Target: a Fermi velocity of 1.552 ×10⁵ m/s for FeCl2 (R-3m), within 0.009 ×10⁵ m/s. Setting: biaxial strain in the (0001) plane. Method: rev-vdW-DF2 in VASP. Runs can be done only at -0.75, 0, +0.75 and +1.5 %, and at no other settings.

At +1.5 %, the first result is 1.380 ×10⁵ m/s.

Run one used an extreme setting, and its value was too low. That leaves settings on one side only, and +0.75 % comes next, giving 1.437 ×10⁵ m/s.

A straight line through the last two runs reaches the target at about −0.76 %. The nearest available setting is −0.75 %, which gives 1.550 ×10⁵ m/s.

This is close enough to 1.552 ×10⁵ m/s, and the search ends.